# Finding the share of Ti replaced by Hf that gives TiSi2 (Fddd) the volume per atom I want

The question is at which share of Ti replaced by Hf the volume per atom of TiSi2 (Fddd) reaches 16.28 Å³, within 0.10 Å³, and PBE calculations in Quantum ESPRESSO 7.5 are used to find it. Runs are only possible at 0, 25, 50, 75 and 100 %, so the answer has to come from one of those settings.

A first calculation at 0 % comes out at 14.18 Å³. The first run used the setting at the very end of the range, and its result was too low, so the search continued with the settings on the only side left, beginning with 25 %. It gave 14.72 Å³. Drawing a straight line through the two most recent points puts the target near 97 %, so the next run is at 100 %, the closest setting available, and it yields 16.23 Å³. That is within the tolerance of the target, so the search stops here.